The band gap of Al4Se3S (P3m1) is to be brought to 1.13 eV, within 0.01 eV, by adjusting the biaxial strain in the (0001) plane. All runs use PBE+D3(BJ) in GPAW. The admissible settings are limited to -0.8, 0, +0.8 and +1.6 %.

A first calculation is made at -0.8 %, with the result 1.27 eV. An extreme setting was used for the first run, and the resulting value exceeded the target. The remaining settings all lie on one side of it. Of these, +0.8 % came next and gave 1.17 eV. The straight line through the previous two results meets the target at about +1.44 %. Taking the nearest available setting, +1.6 %, the value obtained is 1.12 eV. The target is thereby reached within the tolerance, which ends the search after a total of three runs.